What pressure gives Mg3ZnO4 (R-3m) the lattice parameter c we are after

Calculations with PBEsol, run in VASP, are used to find the pressure that brings the lattice parameter c of Mg3ZnO4 (R-3m) to 29.2325 Å, allowing 0.0200 Å either way. Any answer has to come from a short list, since runs are available at 0, 3, 6 and 9 GPa and nowhere in between.

A first calculation at 3 GPa comes out at 29.0541 Å. So far the value is too low. Since pressure usually shortens the lattice parameters, the next setting to try is 0 GPa, which gives 29.2222 Å. That is within the tolerance, so the search stops here.